**Finding the strain along [110] under uniaxial stress at which CaF2 (fluorite) reaches a target volume per atom**

The volume per atom of CaF2 (fluorite) depends on the strain along [110] under uniaxial stress. Runs with PBE+D3(BJ) in GPAW 26.7.0 are used to find where it comes to 13.73 Å³, within 0.01 Å³. Runs can only be done at -1.5, -0.75, 0, +0.75 and +1.5 %. Nothing in between is available.

Starting at 0 %, the calculation returns 13.65 Å³. We know that stretching a crystal usually gives it more volume. With the value so far too low, the next setting to try is +0.75 %. It gives 13.69 Å³. Joining the last two results by a straight line gives about +1.50 % for the target. At +1.5 %, the nearest setting, the result is 13.73 Å³. This meets the tolerance, which ends the search after three runs.

Below, the runs discussed above are listed in the sequence in which they were performed.

```
strain (%)  volume per atom (Å³)
0                          13.65
0.75                       13.69
1.5                        13.73
```